This search looked among 14 crystals of space group Pmm2 for one with a maximum zone-centre phonon frequency without LO shift of 387.17 cm⁻¹, within 20.00 cm⁻¹. Candidates were calculated one after another using PET-OMat-S in UPET. The mean atomic mass of every candidate was already known and is listed below.

| candidate | mean atomic mass (u) |
|---|---|
| NbVN2 | 42.97 |
| Ti2TaPt3Rh6 | 123.28 |
| Zr5Ta3Si8 | 76.48 |
| Ba2NbFeO6 | 51.94 |
| TaNbC2 | 74.47 |
| ZrHf2NbO8 | 55.76 |
| Ni3Ag3Sn2 | 92.14 |
| CoNi2Cu6Pt3 | 95.24 |
| InNiCuSn | 88.94 |
| CuAuPtRu | 139.17 |
| Be3BiSb | 71.56 |
| ZrHf2TiSi4 | 76.05 |
| TiTaW2Si4 | 88.60 |
| Al12CuIr3 | 60.25 |

In earlier results for crystals of space group Pmm2, those with a higher mean atomic mass mostly had a lower maximum zone-centre phonon frequency without LO shift, and this trend guided the search.

The first candidate was TiTaW2Si4, with a maximum zone-centre phonon frequency without LO shift of 408.67 cm⁻¹. Being too high, this pointed to a crystal with a higher mean atomic mass. The choice was Ni3Ag3Sn2, with 92.14 u, and it gave 201.10 cm⁻¹. This was too low, so a crystal with a lower mean atomic mass came next: InNiCuSn, with a mean atomic mass of 88.94 u. It gave 219.01 cm⁻¹. The search ended without a match. Based on the results obtained and the rule that guided the search, the wanted crystal was expected to have a mean atomic mass between 88.60 u and 88.94 u, but none of the untried candidates fell in that range. The closest result was that of TiTaW2Si4, at 408.67 cm⁻¹.